The task is to find, among 11 crystals of space group P-43m, one whose band gap is 1.019 eV within 0.070 eV. Calculations use PBE+D3 in CP2K, one crystal at a time. The table gives the known mean atomic mass for every candidate.

```
candidate  mean atomic mass (u)
CuAg3I4                  111.84
B4SbAs3                   48.72
Si3SnC4                   31.38
CdHg3Te4                 153.07
Al4SbAs3                  56.81
ZnCd3Te4                 114.13
Cd4SeS3                   78.10
GaIn3As4                  89.23
GaIn3Sb4                 112.65
Ga4Sb3P                   84.39
Al3InP4                   39.96
```

Guide for crystals of space group P-43m, from earlier results: a higher mean atomic mass mostly comes with a smaller band gap. Calculated first, Al4SbAs3 has a band gap of 0.822 eV. Below the target. A lower mean atomic mass is tried with Al3InP4 (39.96 u), which gives 1.810 eV. On a straight line through the last two points, the target lies near a mean atomic mass of 53.45 u. B4SbAs3 (48.72 u) is nearest and yields 1.063 eV. The match to 1.019 eV identifies this crystal as the one sought. Three runs were made in all.